Out of 11 crystals of four elements, we want the one with a formation energy of -0.5647 eV/atom, give or take 0.0900 eV/atom. Each candidate gets its own r2SCAN+D3(BJ)-ATM run in the unnamed code. Each candidate has a known mean nearest-neighbour distance from earlier calculations. They are listed below.

```
candidate	structure	mean nearest-neighbour distance (Å)
Zn2SiSnO6	R3	1.8580
MgZnH4O4	C2/m	1.1868
Ga3InTeSe3	P3m1	2.5281
HfPtSe2S2	P2/m	2.4834
TaMoTeS3	P3m1	2.4910
Sr2NbInO6	Fm-3m	2.1659
K2TaBiO6	Amm2	2.1487
Ti2SiGeO8	I-4m2	1.7232
K4CdAsP	R3m	2.9303
MgZn3Cd2O6	P31m	1.9873
Sr2ZnAsP	Cmc2_1	2.7149
```

For crystals of four elements, a larger mean nearest-neighbour distance mostly goes with a higher formation energy. That is what earlier results show. So it guides our choice.

Let's begin with Sr2NbInO6. We get -2.8989 eV/atom. That's below the target. We go for a larger mean nearest-neighbour distance: K4CdAsP, with 2.9303 Å. Result: -0.5102 eV/atom. That is within the tolerance of the target. So we have found it, after two runs.